The question is which pressure brings the volume per atom of ZrC (rock salt) to 12.34 Å³, within 0.04 Å³. Calculations with PBEsol in VASP answer it. Runs are possible only at 0, 4, 8, 12 and 16 GPa.

The first run, at 0 GPa, gives 12.74 Å³. So far the result is too high. Since pressure lowers the volume per atom, the next setting is 4 GPa. It gave 12.54 Å³. Fitting a straight line to the last two points puts the target at about 8.0 GPa. The run at 8 GPa, the nearest option, gives 12.35 Å³. This run, at 8 GPa, hits the target with 12.35 Å³.